For TiFeSb (half-Heusler), we search for the thickness of a film with (110) faces that brings the maximum atomic spin moment to 1.862 μB within 0.009 μB. Each run is a BLYP calculation in SIESTA 5.4.2. All structures used here were first relaxed with PBEsol. Only the settings 4.2, 6.2, 8.3 and 10.4 Å can be computed, and the search is restricted to these values.

The search begins at 4.2 Å, with a result of 1.012 μB. Since the first run, at the very edge of the range, fell short of the target, the search could only move one way. The run at 8.3 Å followed and returned 1.841 μB. The last step went the right way but not far enough, so we go on to 10.4 Å. It gives 1.864 μB. This meets the target of 1.862 μB within the tolerance, so no further runs are needed.

For reference, every run is collected in the following table in the order it was carried out.

```
thickness (Å)  max. spin moment of an atom (μB)
4.2                                       1.012
8.3                                       1.841
10.4                                      1.864
```